### Search over pressure for a target change in volume per atom of TaC (rock salt)

At which pressure does the change in volume per atom of TaC (rock salt) reach −1.495 %, within 0.100 %? Calculations with PBE in GPAW are used to find it. Calculations are limited to 2.5, 5, 7.5 and 10 GPa.

The first run, at 2.5 GPa, gives −0.752 %. The value from the first run, taken at a range limit, exceeds the target. The search continues on the one open side with 5 GPa, which gives −1.476 %. This matches the target within tolerance. Two runs in total.